This entry records a search among 11 crystals with the spinel structure for one with a lattice parameter a of 9.71 Å, to within 0.08 Å. Candidates are calculated one after another using LDA in the unnamed plane-wave code.

The following table gives the known mean atomic mass of each candidate.

```
candidate  mean atomic mass (u)
MgAl2O4                    20.3
Cr2CuSe4                   69.1
ZnIn2O4                    51.3
CaCo2O4                    31.7
MgIn2O4                    45.4
ZnAl2O4                    26.2
LiTi2O4                    23.8
LiMn2O4                    25.8
Fe2CuSe4                   70.2
Co2CuSe4                   71.0
V2CuSe4                    68.8
```

In earlier work on crystals with the spinel structure, crystals with a higher mean atomic mass have mostly shown a larger lattice parameter a. The next candidate is chosen with this in mind. The search began with ZnIn2O4. Its lattice parameter a came out as 8.82 Å. The value lies below the target. The next calculation was for Co2CuSe4, which has a higher mean atomic mass (71.0 u), and the result was 9.76 Å. This identifies the crystal in question, and no further candidates were examined.